Which of 8 crystals that contain lanthanum has a maximum zone-centre phonon frequency without LO shift of 815.84 cm⁻¹, within 20.00 cm⁻¹? The maximum zone-centre phonon frequency without LO shift is calculated with SevenNet-l3i5 in SevenNet, one candidate at a time.

We start from known values. The mean nearest-neighbour distance of each candidate has been calculated before, and the table shows the results.

```
candidate             mean nearest-neighbour distance (Å)
LaY2ScO6 (P3m1)                                      2.27
LaRu3SiGe (P6_3/mmc)                                 2.62
LaMg2NbO6 (Fm-3m)                                    2.23
NaLaPd10 (P6/mmm)                                    2.77
La3SnO (Pm-3m)                                       2.74
La2FeSiO6 (P-1)                                      1.96
KLaTi2O6 (Amm2)                                      2.07
LaLuAl2O6 (P2_1/c)                                   1.87
```

For crystals that contain lanthanum, earlier results suggest that the maximum zone-centre phonon frequency without LO shift tends to be lower when the mean nearest-neighbour distance is larger. We let this guide the search.

Our first choice is LaY2ScO6, which gives 573.17 cm⁻¹. This is too low, so we turn to a crystal with a smaller mean nearest-neighbour distance: La2FeSiO6, with 1.96 Å. It gives 735.12 cm⁻¹. Since the value is too low, we look for a smaller mean nearest-neighbour distance. LaLuAl2O6, at 1.87 Å, gives 818.57 cm⁻¹. That matches the target of 815.84 cm⁻¹, and the search is complete.